The aim is to identify, among 10 crystals that contain arsenic, a crystal with a density of states near the Fermi level of 0.29 states/eV per atom within 0.02 states/eV per atom, calculating the density of states near the Fermi level of one candidate after another with rVV10 in Quantum ESPRESSO 7.5. The table below lists the mean nearest-neighbour distance for each candidate, taken from earlier calculations.

<table>
<tr><th>candidate</th><th>structure</th><th>mean nearest-neighbour distance (Å)</th></tr>
<tr><td>ZrAs</td><td>rock salt</td><td>2.7578</td></tr>
<tr><td>B3As</td><td>Cm</td><td>1.7633</td></tr>
<tr><td>AlBAs2</td><td>P-3m1</td><td>2.2107</td></tr>
<tr><td>SiPbAs2</td><td>R3m</td><td>2.5038</td></tr>
<tr><td>AlB3As2N2</td><td>Pmm2</td><td>1.6729</td></tr>
<tr><td>AlAs2P</td><td>P-3m1</td><td>2.4541</td></tr>
<tr><td>Bi3As</td><td>Cm</td><td>2.9268</td></tr>
<tr><td>B2AsN</td><td>P-3m1</td><td>1.7159</td></tr>
<tr><td>In2AsP</td><td>P4/mmm</td><td>2.8420</td></tr>
<tr><td>MoAsBr</td><td>P-6m2</td><td>2.6615</td></tr>
</table>

For crystals that contain arsenic, earlier calculations indicate that where the mean nearest-neighbour distance is larger, the density of states near the Fermi level is mostly higher as well. This trend steers the search.

The calculation for ZrAs, the first candidate, yields a density of states near the Fermi level of 0.53 states/eV per atom. That is too high, so a crystal with a smaller mean nearest-neighbour distance is chosen next: AlBAs2, whose mean nearest-neighbour distance is 2.2107 Å. It gives 0.37 states/eV per atom. Since the result lies above the target, the next candidate should have a smaller mean nearest-neighbour distance. The crystal B3As, with 1.7633 Å, gives 0.28 states/eV per atom. The value is close enough to the target of 0.29 states/eV per atom, so the search ends with this crystal.